Among 14 crystals that contain germanium, we look for one with a minimum direct gap of 2.32 eV, within 0.10 eV, calculating the minimum direct gap with r2SCAN in GPAW for one candidate at a time. Earlier calculations give the volume per atom for every candidate, as summarised in the following table.

```json
[
  {"candidate": "CsGeIBr2 (P4/mmm)", "volume per atom (Å³)": 36.7},
  {"candidate": "SiGeSnO6 (P1)", "volume per atom (Å³)": 14.3},
  {"candidate": "MgGeAs2 (I-42d)", "volume per atom (Å³)": 24.7},
  {"candidate": "Si3Ge (P2/m)", "volume per atom (Å³)": 20.8},
  {"candidate": "ZrSi2GeO8 (C2)", "volume per atom (Å³)": 16.3},
  {"candidate": "Si5Ge3 (Pm)", "volume per atom (Å³)": 21.1},
  {"candidate": "Si2GeSn (R3m)", "volume per atom (Å³)": 24.3},
  {"candidate": "ZnCuAgGeS4 (I-4)", "volume per atom (Å³)": 20.0},
  {"candidate": "MgGeO3 (R32)", "volume per atom (Å³)": 9.6},
  {"candidate": "SiGe2Sn (Pmm2)", "volume per atom (Å³)": 24.9},
  {"candidate": "Si2Ge3Sn (Cc)", "volume per atom (Å³)": 23.5},
  {"candidate": "NaAlGe (half-Heusler)", "volume per atom (Å³)": 21.1},
  {"candidate": "GeO2 (P4_2/mnm)", "volume per atom (Å³)": 9.3},
  {"candidate": "TlGeI3 (R3m)", "volume per atom (Å³)": 43.6}
]
```

In earlier results for crystals that contain germanium, candidates with a larger volume per atom mostly had a smaller minimum direct gap, so we let the volume per atom steer the search.

We begin with Si2GeSn, whose minimum direct gap comes out at 0.17 eV. The value lies below the target, so we move to GeO2, whose smaller volume per atom of 9.3 Å³ should help. It gives 2.35 eV. The search ends with GeO2, which gives 2.35 eV and so meets the target after two runs.